## Screening crystals of two elements by volume per atom

The question is which of 12 crystals of two elements comes within 0.7 Å³ of a volume per atom of 9.6 Å³. Calculations with PBEsol+D3(BJ) in VASP check one candidate at a time.

Already known for each candidate is the mean atomic mass, listed here:

| candidate | structure | mean atomic mass (u) |
|---|---|---|
| MgH2 | fluorite | 8.77 |
| AlNi | CsCl type | 42.84 |
| LaI | NiAs type | 132.91 |
| WSi2 | I4/mmm | 80.00 |
| NbSi | rock salt | 60.50 |
| InSe | P6_3/mmc | 96.90 |
| TaN | CsCl type | 97.48 |
| LaH3 | Fm-3m | 35.48 |
| CdS | zinc blende | 72.23 |
| SnO2 | Pa-3 | 50.24 |
| PbS | R3m | 119.63 |
| Mn3Si | Fm-3m | 48.22 |

Among crystals of two elements, earlier results show that a higher mean atomic mass mostly goes with a larger volume per atom. This guides the choice.

The candidate PbS goes first and gives 24.8 Å³.

The value is too high. Next comes Mn3Si, with a lower mean atomic mass of 48.22 u, and it gives 10.5 Å³.

From a straight line through the last two points, the target falls at a mean atomic mass of about 43.73 u. We take AlNi (42.84 u), the nearest one left, and get 11.3 Å³.

For AlNi, the value moves the wrong way. The mean atomic mass alone does not settle the outcome. Since the value is too high, we choose LaH3, whose mean atomic mass is lower at 35.48 u. Its result is 10.1 Å³.

This is the crystal sought. The search takes four runs in all.